This search varies the strain along [0001] under uniaxial stress for BN (wurtzite). The target phonon-limited electron mobility at 300 K is 1269.0 cm²/(V s), within 60.0 cm²/(V s). Each run is a calculation with PBEsol in Quantum ESPRESSO. The mobility also draws on other calculations: HSE06 bands from VASP, and GGA electron–phonon couplings from Quantum ESPRESSO. The choice of setting is limited to 0, +1.2, +2.4 and +3.6 %.

Run 1 is at 0 %. It gives 2466.2 cm²/(V s). The value from the first run is too high. That run used an extreme setting, so only one direction is left. We take +2.4 % next. The result is 1662.7 cm²/(V s).

The last two runs define a straight line. It meets the target near +3.6 %. The closest setting is +3.6 %, which gives 1279.0 cm²/(V s). This is close enough. The search stops.